Selecting from films with (001) faces by band gap

We search among 13 films with (001) faces for one with a band gap of 2.797 eV within 0.100 eV, computing one candidate at a time with PBE in the unnamed code. Earlier calculations give the mean nearest-neighbour distance for every candidate, as the following table shows.

```
candidate        crystal structure                    film  mean nearest-neighbour distance (Å)
SiGeO4(001)                   P2_1                   7.1 Å                                 1.63
TaW2(001)                     Fmmm                   6.8 Å                                 2.77
Fe(001)                        fcc                   7.0 Å                                 2.46
Cr2Fe3Sb10(001)                  –  8 Å, Cr at the surface                                 2.57
MgTe(001)                rock salt                   9.0 Å                                 2.91
Ta3SiGe5(001)                   C2                  20.3 Å                                 2.61
TaInO4(001)                   P2/c                   7.8 Å                                 1.95
ScAl2InO6(001)              P2_1/c                  10.3 Å                                 1.86
TiO2(001)                   P2_1/c                  10.0 Å                                 1.84
Zr3HfO8(001)                  Immm                  10.4 Å                                 2.04
MgGeO3(001)                   C2/m                  22.9 Å                                 1.81
TaTeS(001)                   F-43m                  16.0 Å                                 2.57
Fe3Ni4(001)                   C2/m                  17.4 Å                                 2.46
```

Among films with (001) faces, a larger mean nearest-neighbour distance has mostly gone together with a smaller band gap in earlier results, and the search makes use of this. We start with Cr2Fe3Sb10(001). The calculation gives 0.000 eV. Since the result is too low, we go to a smaller mean nearest-neighbour distance: SiGeO4(001), at 1.63 Å, gives 2.893 eV. The result lies within the tolerance. We take this crystal as the answer and end the search.